Search over the strain along [0001] under uniaxial stress for Ga2O3 (R-3c), target volume per atom 9.78 Å³, tolerance 0.01 Å³. Method PET-OMAD-S, program UPET. Runs can be set up at -2, -1, 0, +1 and +2 %. Intermediate settings are not possible.

Run 1, at 0 %, gives 9.72 Å³.

Value too low at this point. Because stretching a crystal usually gives it more volume, the correction points toward +2 %. Run at +2 %: 9.83 Å³.

Straight-line estimate: +1.1 %. Next run at the nearest available setting, +1 %. Result 9.78 Å³.

That meets the target 9.78 Å³ within tolerance. Search stopped after three runs.